Search over share of Y replaced by Sc for a wanted lattice parameter c of Y3AlGaIn3N8 (Cm)

The question was which share of Y replaced by Sc gave Y3AlGaIn3N8 (Cm) a lattice parameter c of 5.65 Å, within 0.01 Å. It was answered with calculations using LDA in VASP 6.6.1. The set of settings at which runs could be made was restricted to 0, 33.3, 66.7 and 100 %.

The first run, at 66.7 %, gave 5.50 Å.

The result was too low. With only one point, the direction was unknown, so 0 % was tried next, and it gave 5.65 Å. The result lay close enough to the target of 5.65 Å, so the search stopped here.